From a set of 11 crystals that contain silicon, a crystal with a band gap of 4.702 eV, allowing a deviation of 0.200 eV, is to be found. Each candidate is calculated individually in GPAW at the HSE06@PBE level. The geometries are those obtained from an earlier relaxation with LDA. The following table gives the known mean atomic mass of every candidate.

```
candidate         mean atomic mass (u)
SnSiO4 (P-42_1m)                    35
SiGe4 (C2/m)                        64
Si3Ge3N8 (R3)                       30
CaMgSi2O6 (C2/c)                    22
Li2SiGeO5 (Cc)                      22
SiGe (P3m1)                         50
Mg2SiGeN4 (Pc)                      26
SiGeO4 (Cmmm)                       27
SiS2O6 (P2_1/c)                     21
In2Cd3SiO8 (Cm)                     52
HfSi4GeN8 (R3m)                     34
```

In earlier results for crystals that contain silicon, the band gap is mostly smaller when the mean atomic mass is higher. The selection of candidates is based on this. The first candidate is SnSiO4, for which a band gap of 4.184 eV is obtained. This result is below the target, so a crystal with a lower mean atomic mass is taken next: Si3Ge3N8, whose mean atomic mass is 30 u. It gives 4.723 eV. The search ends here, since this crystal reaches the target of 4.702 eV within the tolerance after two runs.